This search looked for a crystal among 10 crystals of four elements with a transverse speed of sound of 4.177 km/s, within 0.100 km/s. The transverse speed of sound was computed one candidate at a time, with PBE in VASP.

For each candidate, the volume per atom was known from earlier calculations. The values were as follows.

| candidate | structure | volume per atom (Å³) |
|---|---|---|
| CsRbICl | P4mm | 50.575 |
| HfTaNbC3 | I4mm | 11.631 |
| Zn4CdTe2S3 | R3m | 24.983 |
| Ru2Sb2TeS | P2_1 | 20.785 |
| Al3Ga2InP6 | P31m | 21.672 |
| CsRb3I2Br2 | I4/mmm | 50.567 |
| HfVCN | P4/mmm | 10.756 |
| Mg2HgTe2Se | I-4m2 | 32.486 |
| MgCdSeS | P3m1 | 26.351 |
| YAl2InN4 | P3m1 | 13.826 |

Earlier results showed a trend for crystals of four elements: those with a larger volume per atom mostly had a lower transverse speed of sound. This guided which candidate was tried.

First, CsRbICl was calculated, giving a transverse speed of sound of 1.167 km/s.

Because the result was too low, the search turned to a smaller volume per atom. HfTaNbC3, with a volume per atom of 11.631 Å³, gave 4.198 km/s.

The result was within the tolerance, so this crystal was the one looked for.